In this exercise, the pressure is varied until the lattice parameter a of Al4CoNi3 (P4/mmm) lies within 0.0010 Å of 2.8391 Å. The lattice parameter a is calculated with PBEsol in VASP 6.6.1. Runs can only be set up at the following settings: 0, 1.5, 3 and 6 GPa.

We start at 0 GPa and obtain 2.8462 Å.

So far the result is too high, and it is known that pressure usually shortens the lattice parameters. The search therefore continues with 3 GPa and obtains 2.8308 Å.

The last two runs, joined by a straight line, point to about 1.4 GPa. At 1.5 GPa, the nearest setting available, the result is 2.8384 Å.

At 1.5 GPa, with 2.8384 Å, the target of 2.8391 Å is met. The search took three runs.